## Choice of the biaxial strain in the (110) plane for a prescribed maximum zone-centre phonon frequency without LO shift of GaNi (CsCl type)

We determine the biaxial strain in the (110) plane at which the maximum zone-centre phonon frequency without LO shift of GaNi (CsCl type) reaches 200.3 cm⁻¹ within 4.0 cm⁻¹, using SevenNet-0 calculations in SevenNet. Calculations are available only at the following settings: -3, -2, -1 and 0 %.

At -3 %, the initial calculation yields 255.2 cm⁻¹.

An extreme setting was tried first. Its result was too high, which leaves only the settings on one side of it. Of these, -1 % is run next and gives 209.5 cm⁻¹.

Since the previous step was too small, the next setting is 0 %, with 187.6 cm⁻¹.

The search ends without a match. Adjacent settings -1 % and 0 % bracket the target of 200.3 cm⁻¹, yet both results fall outside the tolerance. The nearest result is 209.5 cm⁻¹, from -1 %, and a straight line between the two reaches the target near -0.6 %.